Searching crystals that contain manganese for a chosen maximum atomic spin moment

This example shows how to search 14 crystals that contain manganese for a maximum atomic spin moment of 1.786 μB, to within 0.100 μB, by calculating the maximum atomic spin moment of one candidate at a time with PBEsol+SOC in VASP 6.6.1. Note for beginners: the structures were not relaxed with the same method. That step was done beforehand with PBEsol. Before we begin, it helps to look at the density of states near the Fermi level of each candidate, known from earlier calculations.

```
candidate          DOS within 0.2 eV of the Fermi level (states/eV per atom)
MnFe (R-3m)                                                             1.60
Mn3Ge2Sn (P6/mmm)                                                       0.50
MnAl2 (P4/mmm)                                                          0.55
RbMnBi (P4/nmm)                                                         0.71
Mn2CdCo (F-43m)                                                         0.99
MnAl (CsCl type)                                                        1.05
Mn2PdPt (Pmmm)                                                          0.49
CaMn2P2 (P-3m1)                                                         0.66
MnGaNiRh (Pmmm)                                                         0.41
MnFe (CsCl type)                                                        1.14
RbMnP (P4/nmm)                                                          0.82
Mn4Se3S (P-43m)                                                         0.54
MnSn2 (P4/mmm)                                                          0.70
Mn3Si (Pm-3n)                                                           1.40
```

Earlier results for crystals that contain manganese show that those with a higher density of states near the Fermi level mostly have a smaller maximum atomic spin moment. We use this to guide our choice. We begin with MnSn2, which gives a maximum atomic spin moment of 2.919 μB. We are above the target, so we go to MnAl, whose density of states near the Fermi level is higher at 1.05 states/eV per atom. This gives 1.849 μB. That falls within the tolerance, so the search among the crystals is complete.